Finding the share of Bi replaced by As that gives Ca4Bi2O (I4/mmm) a chosen band gap

Using EV93 in VASP, we search for the share of Bi replaced by As at which the band gap of Ca4Bi2O (I4/mmm) equals 1.06 eV, give or take 0.02 eV. Note for reference: the atomic positions and cells were relaxed with r2SCAN before these calculations were run. Since calculations could be done at 0, 25, 50, 75 and 100 % only, the question must be answered among these values.

At 0 %, the starting point, the result is 0.89 eV. Too low at the outermost setting: the remaining candidates all lie on one side. Moving to 25 %, we obtain 1.06 eV. We have thus reached 1.06 eV within the tolerance, and the search finishes here.